Using PBE in Quantum ESPRESSO, we look for a crystal with a substitution energy of 2.6 eV, within 0.3 eV, among 12 point defects in crystals that contain aluminium. The candidates are calculated one by one.

From earlier calculations we already know the change in volume per atom of every candidate. Here they are:

| candidate | crystal structure | defect | change in volume (%) |
|---|---|---|---|
| Al4RuMo | Cmmm | Zn-doped, cell of 36 atoms | -0.1 |
| AlAs | zinc blende | P-doped, cell of 32 atoms | -0.8 |
| AlInP2 | R3m | Sn-doped, cell of 28 atoms | 0.3 |
| GaAl3N4 | Pm | O-doped, cell of 32 atoms | 1.1 |
| AlNi | R-3m | Cd-doped, cell of 32 atoms | 1.5 |
| AlInCdO4 | R3m | Ge-doped, cell of 28 atoms | 1.7 |
| MgAl3B8 | P6/mmm | In-doped, cell of 48 atoms | 1.4 |
| LaAl2Ge2 | P-3m1 | Si-doped, cell of 30 atoms | -0.4 |
| LaYAl2O6 | R32 | Ba-doped, cell of 40 atoms | 1.8 |
| AlF3 | Cmcm | Sn-doped, cell of 24 atoms | 6.2 |
| HfTaAlC | P-3m1 | In-doped, cell of 32 atoms | 1.0 |
| Sc3AlN4 | Pm-3m | Si-doped, cell of 32 atoms | 4.7 |

To choose the next candidate, we use a trend seen in earlier results for point defects in crystals that contain aluminium: those with a larger change in volume per atom mostly have a higher substitution energy. We start with Zn-doped Al4RuMo. Its substitution energy is 0.9 eV. That is too low, so the next candidate should have a larger change in volume per atom: O-doped GaAl3N4, with 1.1 %. It gives -0.5 eV. With O-doped GaAl3N4, the result moved the wrong way. The rule of thumb does not always hold, so other things besides the change in volume per atom matter. The search continues. Since we are below the target, we move to a larger change in volume per atom and try Si-doped Sc3AlN4, with a change in volume per atom of 4.7 %. This gives 7.9 eV. The last two results, joined by a straight line, point to a change in volume per atom of about 2.4 %. Among those left, Ba-doped LaYAl2O6 is closest at 1.8 %. It gives 4.2 eV. That is too high, so the next candidate should have a smaller change in volume per atom: In-doped MgAl3B8, with 1.4 %. It gives 2.7 eV. This lies within the tolerance of the target, so we have found our crystal.